# Finding the share of Al replaced by Ga that gives AlCuO2 (P6_3/mmc) a chosen volume per atom

The question is which share of Al replaced by Ga brings the volume per atom of AlCuO2 (P6_3/mmc) to 10.962 Å³, within 0.050 Å³. Runs with PBEsol in VASP are used to find it. Runs could be carried out at 0, 25, 50, 75 and 100 % and at no other setting.

The first run, at 75 %, gives 10.692 Å³. The result lies below the target. To find the direction, a second run follows at 100 %, giving 10.942 Å³. The target was 10.962 Å³, and this result lies within the tolerance. The search therefore ends.